Here we search for one setting. What strain along [100] under uniaxial stress brings the minimum direct gap of Zn2Al3InO8 (Cm) to 2.22 eV? We accept any result within 0.01 eV. The runs use SIESTA with PBEsol+D3(BJ). Runs are possible at -1, 0, +1 and +2 %, and at no other setting.

Our starting point is 0 %. There the value is 2.31 eV. That is too high. One run does not tell us which way to go. So we make a second run, at +2 %. It gives 2.22 eV. That is within the tolerance, so the search ends.